### Selecting among films that contain gallium by surface energy

Calculations with PET-OMAD-S in UPET 0.3.1 are used to find, among 14 films that contain gallium, one whose surface energy is 1.166 J/m² within 0.040 J/m². Candidates are taken one at a time. Previous calculations give the mean nearest-neighbour distance for each of the candidates. These values are set out in the table that follows.

```
candidate	crystal structure	film	mean nearest-neighbour distance (Å)
GaAs(110)	zinc blende	12.2 Å	2.4391
AlGaInAs3(100)	Imm2	8.2 Å	2.4791
Al2GaAs2P(010)	Imm2	12.0 Å	2.3878
GaSb(100)	I-4m2	21.8 Å	2.8084
Ga3In2P5(100)	Imm2	4.0 Å	2.3363
ScAl2GaN4(110)	P4mm	4.3 Å	2.0161
GaIn2Sb3(010)	Imm2	20.3 Å	2.7118
CaGaAgSb2(11-20)	P3m1	4.5 Å	2.7283
VGaC2(11-20)	P6_3mc	6.6 Å	1.8728
Al3GaIn2As3P3(010)	Cm	12.1 Å	2.4028
ScGaO3(11-20)	R3c	5.2 Å	1.9276
GaInSbAs(010)	Pmm2	19.8 Å	2.6011
GaIn3As4(010)	Cm	10.6 Å	2.5382
GaInS3(010)	Cm	3.8 Å	2.2686
```

The choice is guided by earlier results for films that contain gallium: within that group, those with a larger mean nearest-neighbour distance mostly show a lower surface energy. For Al3GaIn2As3P3(010), the first candidate, the surface energy comes out at 0.756 J/m². That falls short, so the next candidate is ScAl2GaN4(110), with a smaller mean nearest-neighbour distance of 2.0161 Å. The calculation gives 1.139 J/m². The crystal sought has therefore been found, after two runs.